Which of 14 crystals of space group Pmm2 that contain tin reaches a maximum zone-centre phonon frequency without LO shift of 259.58 cm⁻¹, within 5.00 cm⁻¹? To answer this, the maximum zone-centre phonon frequency without LO shift is computed with PET-OMat-S in UPET for one candidate at a time. Each candidate's mean nearest-neighbour distance has been calculated before, and the table below summarizes these results.

| candidate | mean nearest-neighbour distance (Å) |
|---|---|
| Ni5PdSn2 | 2.59 |
| NiCuAgSn | 2.68 |
| In2NiAu4Sn | 2.76 |
| NiAg5Sn2 | 2.83 |
| NiCuAuSn | 2.67 |
| Ag5AuSn2 | 2.96 |
| Sn2SeS | 2.85 |
| TaSiSnC | 2.14 |
| Nb3V3GeSn | 2.52 |
| CuPdSnBi | 2.71 |
| CuAg2Sn | 2.87 |
| In3Cu2Ag2Sn | 2.73 |
| CdSnSeS | 2.68 |
| Ni3Cu3Sn2 | 2.59 |

Among crystals of space group Pmm2 that contain tin, earlier results show that those with a larger mean nearest-neighbour distance mostly have a lower maximum zone-centre phonon frequency without LO shift. This guides the choice of the next candidate.

The search starts with Ni3Cu3Sn2, and the calculation gives 232.64 cm⁻¹.

Since the result lies below the target, a crystal with a smaller mean nearest-neighbour distance is taken next: Nb3V3GeSn, at 2.52 Å, which gives 248.77 cm⁻¹.

The result falls short of the target, so the search moves to TaSiSnC, whose mean nearest-neighbour distance of 2.14 Å is smaller. It gives 806.61 cm⁻¹.

The search finishes without success after three runs. The computed values, read together with the selection rule, narrow the expected mean nearest-neighbour distance to the range from 2.14 Å to 2.52 Å, and no candidate that has not yet been run lies within it. The closest of the completed calculations was for Nb3V3GeSn, which gave 248.77 cm⁻¹.